### Search over pressure for the mean nearest-neighbour distance of TiVSi4 (F222)

Search over pressure for TiVSi4 (F222). Goal: mean nearest-neighbour distance = 2.475 Å within 0.001 Å. Runs: r2SCAN, VASP. Runs are available only at 0, 1.5, 3 and 6 GPa.

At 0 GPa: 2.487 Å. 1.5 GPa was chosen next because pressure usually brings the atoms closer together and the value so far is too high. It gives 2.481 Å. A line through the last two results gives about 3.0 GPa. Nearest setting is 3 GPa, result 2.475 Å. This is within the tolerance around the target of 2.475 Å, so the search ends here after three runs.